# Finding the share of Zn replaced by Cd that gives ZnS (zinc blende) a chosen Young's modulus

For ZnS (zinc blende), we look for the share of Zn replaced by Cd that gives a Young's modulus of 57.90 GPa, to within 2.00 GPa. Each run is a PBE calculation in VASP 6.6.1. We can carry out runs at 0, 25, 50, 75 and 100 % and at no other settings.

Our first calculation is made at 75 %. It gives 54.22 GPa. Too low, then. One point says nothing about direction, so we add a run at 25 % and obtain 73.69 GPa.

Since 25 % and 75 % bracket the target, the next run is at 50 %, between the two. The result is 63.36 GPa. The search ends without a match. Of the two neighbouring settings 50 % and 75 %, whose results enclose 57.90 GPa, 75 % comes closest with 54.22 GPa, though still outside the tolerance. If we draw a straight line between the two results, it meets the target at about 65 %.